For V3Fe3Sn2 (P-6m2), the strain along [0001] under uniaxial stress is sought at which the density equals 7.837 g/cm³ to within 0.010 g/cm³. The density is calculated with PBE using GPAW 26.7.0. It should be recorded that runs were possible at 0, +1.5, +3 and +4.5 % and at no other settings.

At +3 %, the result was 7.755 g/cm³. Since the value so far is too low and stretching a crystal usually lowers its density, the search continued with +1.5 %. This run gave 7.811 g/cm³.

The result moved towards the target without reaching it. A run further on, at 0 %, gave 7.861 g/cm³. No available setting gives a result within the tolerance. The two settings on either side of the target of 7.837 g/cm³ are 0 % and +1.5 %, and the closer of them is 0 %, which gave 7.861 g/cm³. Linear interpolation between their results indicates a setting of about +0.7 %.